## Which of the crystals that contain bismuth has the wanted bulk modulus?

Here the question is which of 12 crystals that contain bismuth has a bulk modulus of 104.8 GPa, within 5.0 GPa. To answer it, I calculate the bulk modulus with SevenNet-l3i5 in SevenNet 0.13.0, one crystal at a time. The following table lists the mean nearest-neighbour distance for every candidate, as known from earlier calculations.

| candidate | structure | mean nearest-neighbour distance (Å) |
|---|---|---|
| AlGaBi2 | P3m1 | 2.79 |
| SrBi2O6 | P-31m | 2.20 |
| GaBiTeO6 | P312 | 2.01 |
| CsLaBi2O7 | P4/mmm | 2.26 |
| KRu2BiO6 | P4/mmm | 2.13 |
| NiBiO3 | cubic perovskite | 2.06 |
| ScGaBi2O6 | R3 | 2.08 |
| ZnAlCu12Bi2 | P-6m2 | 2.59 |
| YBi3Se2O4 | Amm2 | 2.49 |
| LaGa2BiO6 | P4/mmm | 2.11 |
| MgBiSbO6 | P4_2nm | 2.04 |
| Na2Ca6BiSbO12 | R-3 | 2.18 |

Earlier results for crystals that contain bismuth show that those with a larger mean nearest-neighbour distance mostly have a lower bulk modulus. I use this to guide my choice.

I begin the search with SrBi2O6 and obtain a bulk modulus of 67.4 GPa. Since the value is too low, I choose a crystal with a smaller mean nearest-neighbour distance, namely GaBiTeO6 at 2.01 Å. Its result is 126.8 GPa. Fitting a straight line through the two latest results, I estimate a mean nearest-neighbour distance of about 2.08 Å. No remaining crystal is closer than ScGaBi2O6, with 2.08 Å, which gives 102.0 GPa. With this crystal I have found the one with 104.8 GPa, after three runs in all.